**Determination of the shear strain between [11-20] and [0001] that yields a target mean nearest-neighbour distance in MnB2 (P6/mmm)**

For MnB2 (P6/mmm), the shear strain between [11-20] and [0001] is sought that yields a mean nearest-neighbour distance of 1.891 Å, with a tolerance of 0.001 Å. Answers are obtained from PBE calculations carried out with GPAW. Calculations could be carried out only at 0, +2.25, +4.5 and +6.75 %.

The search starts at +2.25 % and returns 1.898 Å. Because the value is too high and one run alone does not reveal which way to proceed, a second calculation at +6.75 % is carried out. It returns 1.883 Å. A linear estimate based on the last two runs places the target near +4.3 %. The closest available setting is +4.5 %, which yields 1.891 Å. With this result inside the tolerance, the search is complete after three runs in total.